Calculations with r2SCAN (VASP 6.6.1) are used to find the pressure that brings the maximum atomic spin moment of ThCr2Ge2 (I4/mmm) to 3.267 μB, within 0.010 μB. Structural relaxation was performed with PBEsol before the property calculations. Calculations are available only at the following settings: 0, 2.5, 5 and 7.5 GPa.

The search starts at 0 GPa, giving 3.298 μB. An extreme setting was tried first. Its result was too high, which leaves only the settings on one side of it. Of these, 5 GPa is run next and gives 3.201 μB.

A straight line through the last two runs reaches the target at about 1.6 GPa. The nearest available setting, 2.5 GPa, gives 3.249 μB. No setting meets the tolerance. The target of 3.267 μB lies between the results for 0 GPa and 2.5 GPa, which are neighbouring settings, but neither result is close enough. The closest is 2.5 GPa, at 3.249 μB. Linear interpolation between the two places the target at about 1.6 GPa.

All runs described above are listed below in the order performed.

```
pressure (GPa)  max. spin moment of an atom (μB)
0                                          3.298
5                                          3.201
2.5                                        3.249
```